At which pressure does the mean nearest-neighbour distance of WC (WC type) reach 2.2091 Å, within 0.0010 Å? This section answers the question with PBE calculations in VASP. The set of allowed settings is limited to 0, 4, 8 and 12 GPa.

A first calculation at 12 GPa yields 2.1881 Å. To correct a value that is too low, we use the fact that pressure usually brings the atoms closer together. This leads to 4 GPa, and the run gives 2.2019 Å. If we draw a straight line through the last two results, it meets the target at roughly -0.2 GPa. We use the closest setting, 0 GPa, and obtain 2.2092 Å. This meets the tolerance, and the search finishes.